## Finding the thickness of a film with (001) faces that gives FeNi (Pmma) a target mean nearest-neighbour distance

We look for the thickness of a film with (001) faces at which FeNi (Pmma) has a mean nearest-neighbour distance of 2.414 Å, within 0.002 Å, and run PBEsol calculations in GPAW 26.7.0 to find it. Runs exist only at the following settings: 4.3, 8.6, 12.9 and 17.2 Å.

The search begins at 17.2 Å, which gives 2.451 Å.

A value that is too high at the outermost setting leaves only one direction open. The search therefore tries 8.6 Å next and obtains 2.432 Å.

The result approaches the target but stops short, so we push on to 4.3 Å and get 2.413 Å.

The result is close enough to the target, and no further run is needed.

Here, in chronological order, are all the runs covered above.

```
thickness (Å)  mean nearest-neighbour distance (Å)
17.2                                         2.451
8.6                                          2.432
4.3                                          2.413
```